A search of crystals of space group R3m for a given bulk modulus

Among 13 crystals of space group R3m, which has a bulk modulus of 60.9 GPa, within 5.0 GPa? We calculate the bulk modulus for one candidate after another with PBE in the unnamed code. From earlier calculations, the candidates have the following mean nearest-neighbour distance:

```
candidate,mean nearest-neighbour distance (Å)
Ti2GaNi2P,2.3861
InAuSb2,2.7484
InTlP2,2.5980
Ti2InNi2P,2.3829
NaSc3HgSb3As,2.7824
TiTa2NbC4,2.2144
CdHgTeS,2.6477
Zn3Cd2Te3Se2,2.6576
Ti2AlNi2P,2.3921
In3BAs2P2,2.3847
Pb4TeSe3,3.0317
In4P3N,2.4301
TaAu3Se3S,2.4732
```

The choice is guided by a trend seen in earlier results for crystals of space group R3m: a larger mean nearest-neighbour distance mostly comes with a lower bulk modulus.

The first candidate is Pb4TeSe3. Its bulk modulus comes out as 30.6 GPa. The result is below target, so a smaller mean nearest-neighbour distance is called for. InAuSb2 has 2.7484 Å and comes out at 45.4 GPa. A linear estimate based on the last two runs points to a mean nearest-neighbour distance of about 2.4517 Å. TaAu3Se3S, at 2.4732 Å, is the nearest remaining choice and gives 31.1 GPa. The rule of thumb fails for TaAu3Se3S: its result is further from the target. The mean nearest-neighbour distance does not account for everything, so the search goes on. We are below the target. The next crystal, Ti2GaNi2P, has a smaller mean nearest-neighbour distance (2.3861 Å) and gives 146.9 GPa. Linear estimate from the last two points: a mean nearest-neighbour distance of about 2.4508 Å. The closest remaining candidate is In4P3N, at 2.4301 Å, which gives 65.7 GPa. The search therefore ends with this crystal.